The question here is simple: which biaxial strain in the (11-20) plane gives Ba3SrTa2O9 (P-3m1) an in-plane stress of 2.344 GPa, to within 0.300 GPa? We answer it step by step with SevenNet-l3i5 calculations in SevenNet. Runs are possible at -2, -1, +1 and +2 %, and at no other settings in between or beyond these.

Our first calculation is at +1 %. The result is 1.533 GPa. With the value currently too low, we can use the fact that more stretching needs more tensile stress. This points us to +2 %, which gives 3.019 GPa. Neither +1 % nor +2 % gives a result within the tolerance, even though the target of 2.344 GPa lies between them and they are adjacent settings. The closest result is 3.019 GPa, from +2 %. If we join the two results with a straight line, the target is reached at about +1.5 %.